Which of 13 selenium-doped crystals has a substitution energy of 0.56 eV, within 0.10 eV? We calculate the substitution energy one candidate at a time with PET-OMat-S in UPET.

Known values of the change in volume per atom, taken from earlier calculations, are given for all candidates in the table.

```
candidate    crystal structure                                                             defect  change in volume (%)
Ga3SbAs2                  P3m1                                         Se-doped, cell of 24 atoms                -0.855
Al7Sb3As2P2                R3m                                         Se-doped, cell of 42 atoms                 0.330
AuSnSb                   P2_13                                         Se-doped, cell of 24 atoms                -0.922
SbO2                      C2/c                                         Se-doped, cell of 36 atoms                -0.785
Al5GaAs6                  Pmm2                                         Se-doped, cell of 48 atoms                 0.215
Ga3SbAsP                  P3m1                                         Se-doped, cell of 24 atoms                -0.979
LaTaN2O                   Fmmm                                         Se-doped, cell of 30 atoms                 4.543
NaSrAs                   P-62m                                         Se-doped, cell of 27 atoms                 0.618
GeSnTeS                    R3m                                         Se-doped, cell of 28 atoms                -1.059
GaBSb2                     R3m                                         Se-doped, cell of 28 atoms                 0.870
AlIn3BiAs3                Amm2                                         Se-doped, cell of 32 atoms                -1.607
ZnGeAs2                  I-42d  Se-doped, +3% biaxial strain in the (001) plane, cell of 32 atoms                 0.565
Nb4As3P                     C2                                         Se-doped, cell of 32 atoms                -0.075
```

Guiding the search is a trend seen earlier in selenium-doped crystals, whose members with a larger change in volume per atom mostly show a higher substitution energy.

1. A first run on Se-doped GeSnTeS yields -0.28 eV.
2. Too low. Moving to a larger change in volume per atom, we try Se-doped Al5GaAs6 (0.215 %) and get -0.29 eV.
3. This run on Se-doped Al5GaAs6 went the wrong way, showing that change in volume per atom is not the only factor. We continue the search. Since the result falls short, the next pick has a larger change in volume per atom: Se-doped GaBSb2 at 0.870 %, yielding 0.56 eV.

That matches the target of 0.56 eV, and the search among crystals stops here.